The question for H5SeC9ClO (P-1) is at which pressure its minimum direct gap reaches 0.89 eV, within 0.01 eV. We answer it with rVV10 calculations in the unnamed code. The choice is restricted to the settings we can actually run, which are 0, 1, 2 and 4 GPa.

The first run, at 0 GPa, gives 1.08 eV. Too high at the very first setting, which was already at the edge of the range. So the search can only continue on one side, and 1 GPa is the next stop. It returns 1.01 eV. A linear estimate from the last two points puts the target near 2.7 GPa, so we run the closest setting, 2 GPa, and get 0.97 eV. From the last two runs, a linear estimate lands at about 4.0 GPa. The closest setting we can use is 4 GPa. Result: 0.89 eV. That result is within the tolerance, which wraps up the search after four runs.